**Screening crystals of three elements for a target elastic constant C11**

Which of the 11 crystals of three elements reaches an elastic constant C11 of 390.22 GPa, within 10.00 GPa? We answer this by calculating candidates one at a time with PBE in VASP 6.6.1.

For each candidate, the volume per atom is known from previous calculations, as listed below.

\begin{tabular}{lr}
\hline
candidate & volume per atom (Å³) \\
\hline
La2Se2S (P-6m2) & 35.112 \\
Al5Ni3Cu2 (P4/mmm) & 12.576 \\
BaPbF4 (R-3m) & 19.278 \\
LiCo3C (Pm-3m) & 10.308 \\
GaIn3Br3 (Pm-3m) & 31.385 \\
BaMg2P2 (P-3m1) & 25.402 \\
GaCuSi (half-Heusler) & 16.360 \\
YTaO4 (I4\_1md) & 13.456 \\
InCuSe2 (P6\_3/mmc) & 27.612 \\
K5Ca2P3 (I4/mmm) & 31.886 \\
NaCuI2 (P4/mmm) & 28.418 \\
\hline
\end{tabular}

A useful guide comes from earlier results for crystals of three elements: where the volume per atom is larger, the elastic constant C11 is mostly lower.

For the first candidate, InCuSe2, the result is 51.12 GPa. Since the value is too low, we picked LiCo3C, which has a smaller volume per atom of 10.308 Å³. The result is 392.62 GPa. This crystal is the one we were looking for, so the search stops here.